### A target mean nearest-neighbour distance among crystals of space group P3m1

We want to find, among 15 crystals of space group P3m1, a crystal whose mean nearest-neighbour distance is 2.548 Å, allowing 0.050 Å. The mean nearest-neighbour distance is calculated for one candidate after another with PBE in Quantum ESPRESSO. The following table shows the mean atomic mass, which is known for every candidate.

\begin{tabular}{lr}
\hline
candidate & mean atomic mass (u) \\
\hline
HgCdSe2 & 117.74 \\
CdGeSbN & 80.20 \\
ZrHfCN & 73.93 \\
AlSb2AsP2 & 67.90 \\
YZr2Ti & 79.81 \\
AlGa2B3N6 & 23.57 \\
WMoCO & 76.95 \\
Zn2Cd2SeS3 & 66.34 \\
InSn & 116.76 \\
GaIn2As2P & 80.03 \\
GeSnPb2 & 151.44 \\
GeSn2Pb3 & 155.27 \\
In2Ni2Bi & 111.20 \\
NaLiS2 & 23.51 \\
HfSi5C6 & 32.58 \\
\hline
\end{tabular}

In earlier results for crystals of space group P3m1, the mean atomic mass and the mean nearest-neighbour distance mostly rise together: a higher mean atomic mass tends to come with a larger mean nearest-neighbour distance. This informs which candidate we take.

The search begins with Zn2Cd2SeS3, whose mean nearest-neighbour distance turns out to be 2.460 Å.

That is too low, so we turn to a crystal with a higher mean atomic mass: ZrHfCN, whose mean atomic mass is 73.93 u. It gives 2.305 Å.

Contrary to the rule of thumb, ZrHfCN took us further from the target. The mean atomic mass alone does not decide the outcome, and we carry on. We are below the target, so we move to a higher mean atomic mass and take In2Ni2Bi (111.20 u). The result is 2.695 Å.

The result exceeds the target. Next comes GaIn2As2P, with a lower mean atomic mass of 80.03 u, and it gives 2.529 Å.

So this is the crystal in question, and no further candidates need to be checked.